Target: a mean nearest-neighbour distance of 1.912 Å for TeO2 (P4_12_12), within 0.001 Å. The biaxial strain in the (100) plane is varied, and each run is calculated with PBEsol in VASP 6.6.1. Calculations are available only at -3, -1.5, 0, +1.5 and +3 %.

Starting at 0 %, the result is 1.918 Å.

Too high, and the direction is not yet known. A probe at −3 % gives 1.922 Å.

A straight line through the last two runs reaches the target at about +4.5 %. The nearest available setting, +3 %, gives 1.913 Å.

With the target of 1.912 Å met within tolerance, no further run is needed. The search took three runs.